### Matching a target longitudinal speed of sound among crystals of two elements

The question is which of the 12 crystals of two elements reaches a longitudinal speed of sound of 5.13 km/s within 0.10 km/s. Each candidate gets its own calculation with MACE-MPA-0 in MACE.

Earlier calculations give the volume per atom for each candidate. They are listed below.

| candidate | structure | volume per atom (Å³) |
|---|---|---|
| MgS | wurtzite | 23.19 |
| Ta5Co11 | P4mm | 12.77 |
| AgRu3 | P4/mmm | 14.81 |
| ThRu2 | cubic Laves | 18.90 |
| PtRu5 | P-6m2 | 14.14 |
| CoCu | R-3m | 11.45 |
| HgTe | zinc blende | 37.07 |
| Ta2P3 | P-6m2 | 16.50 |
| Hf8O13 | R-3 | 14.31 |
| Rh8Mo | I4/mmm | 14.37 |
| MgAg | R-3m | 19.02 |
| GeO2 | rutile | 9.73 |

In crystals of two elements, volume per atom and longitudinal speed of sound mostly move in opposite directions, according to earlier results. So a larger volume per atom points to a lower longitudinal speed of sound. This guides the choice.

Rh8Mo goes first and gives 6.30 km/s.

The result lies above the target. Next is MgAg, with a larger volume per atom of 19.02 Å³. It gives 3.85 km/s.

A straight line through the last two results puts the target at a volume per atom of about 16.59 Å³. Of the candidates left, Ta2P3 is closest, at 16.50 Å³. It gives 5.06 km/s.

This crystal matches the target. The search ends after three runs.